The aim is a density of 4.15 g/cm³ for ZnS (P6_3mc), within 0.01 g/cm³, and the setting to vary is the biaxial strain in the (10-10) plane. Each run is a PBE calculation in VASP. For this question I work with the settings -3, -1.5, 0, +1.5 and +3 % only, because those are the ones at which a run can be done.

The first run, at 0 %, gives 4.01 g/cm³.

The current result is too low. I use the fact that stretching a crystal usually lowers its density, so -3 % is the natural next step. It gives 4.15 g/cm³. So the target is met at -3 %, with 4.15 g/cm³, after two runs.